Calculations at the PBE level in VASP were used to locate the strain along [100] under uniaxial stress at which Sc6AlInN8 (Pmmm) attains a uniaxial stress of -2.6 GPa, to within 0.5 GPa. Runs can be carried out only at -1.5, -0.75, +0.75 and +1.5 %, with no intermediate settings.

We began at +1.5 %, which yields 5.1 GPa. With the current value too high, the choice of the next setting follows from the fact that more stretching needs more tensile stress. Accordingly, -0.75 % is calculated next and yields -2.8 GPa. Since this is within the tolerance, the search is complete after two runs.